### Screening of crystals with the rock-salt structure for a chosen volume per atom

Calculations with r2SCAN (VASP) were run on one candidate after the other to find which of 15 crystals with the rock-salt structure has a volume per atom of 33.41 Å³, with a tolerance of 0.90 Å³. The table that follows gives the mean atomic mass of each candidate, known in advance.

| candidate | mean atomic mass (u) |
|---|---|
| MoS | 64.0 |
| YSb | 105.3 |
| WS | 108.0 |
| BaO | 76.7 |
| CuI | 95.2 |
| CsI | 129.9 |
| CoSi | 43.5 |
| HfN | 96.2 |
| GeF | 45.8 |
| NbN | 53.5 |
| BaS | 84.7 |
| WC | 97.9 |
| LaTe | 133.3 |
| NbC | 52.5 |
| NaF | 21.0 |

For crystals with the rock-salt structure, earlier results indicate that the volume per atom is mostly larger where the mean atomic mass is higher. This relation was used to choose candidates.

The first candidate is NaF, with a calculated volume per atom of 11.95 Å³.

Since the value falls short, a candidate with a higher mean atomic mass comes next. That is BaO (76.7 u), which gives 21.74 Å³.

Below target. Next is WS, chosen for its higher mean atomic mass (108.0 u), with the result 16.21 Å³.

With WS, the result departs from the target instead of approaching it, so the mean atomic mass cannot be the only factor. Since the value is below the target, the next choice is LaTe, whose mean atomic mass is higher at 133.3 u. The result is 34.19 Å³.

Thus LaTe is the crystal sought, with 34.19 Å³, found in four runs.